### TaCo3Ru3Mo (P-4m2): finding the shear strain between [100] and [001] that gives a chosen mean nearest-neighbour distance

This section determines the shear strain between [100] and [001] at which TaCo3Ru3Mo (P-4m2) attains a mean nearest-neighbour distance of 2.6063 Å, with a tolerance of 0.0020 Å. All runs use PBEsol in VASP 6.6.1. The available runs are limited to 0, +0.75, +1.5 and +2.25 %.

At 0 %, the calculation yields 2.6184 Å. With the first run at the edge of the range and its value too high, one side of the range is closed. The next run is at +0.75 %. Its value is 2.6071 Å. This lies within the tolerance. The search ends here.